The question here is at which strain along [100] under uniaxial stress the transverse strain of ZrTi3Si8 (C222) reaches −0.207 %, within 0.020 %. We answer it with PET-OMat-S calculations in UPET 0.3.1. Runs can only be done at the following settings: -2, -1, +1 and +2 %.

Our first run is at −1 %, with a result of 0.115 %.

Given that a crystal that is stretched in one direction usually shrinks across it, and with the last value too high, the search moves on to +1 %. That run gives −0.110 %.

Drawing a straight line through the last two results puts the target near +1.9 %. We run the closest setting, +2 %, and get −0.221 %.

This is close enough to the target of −0.207 %, which ends the search after three runs.